Which biaxial strain in the (001) plane gives LaTa2AlS8 (Cm) the wanted density

Target: a density of 4.59 g/cm³ for LaTa2AlS8 (Cm), within 0.01 g/cm³. The biaxial strain in the (001) plane is varied. Runs use PET-OMat-S in UPET. Runs are available only at -3, -2, -1 and 0 %.

The search starts at 0 %. The result is 4.49 g/cm³. The value so far is too low. Since stretching a crystal usually lowers its density, the next setting is -2 %. It gives 4.59 g/cm³. This is within the tolerance. The search ends.